The biaxial strain in the (0001) plane at which the in-plane stress of HfTe2 (CdI2 type) equals −1.673 GPa within 0.200 GPa is sought. Calculations are carried out with PBE+rVV10L in VASP 6.6.1. The available settings are limited to -2, -1, +1 and +2 %, and no runs are possible at other values.

The first run is made at +1 % and gives 0.764 GPa. The next setting is −2 %, since the value so far is too high and more stretching needs more tensile stress. The run with −2 % returns −1.657 GPa. With this result inside the tolerance, the search is complete after two runs.